Calculations with SCAN in VASP are used to locate the biaxial strain in the (0001) plane at which the mean nearest-neighbour distance of YSc (WC type) equals 3.3799 Å to within 0.0005 Å. Runs are available only at -2.4, -1.2, 0, +1.2 and +2.4 %.

We begin at 0 % and obtain 3.3839 Å.

The result so far is too high. Since stretching a crystal usually moves its atoms apart, the next run uses -2.4 %, which gives 3.3799 Å. This is within the tolerance, and the search ends.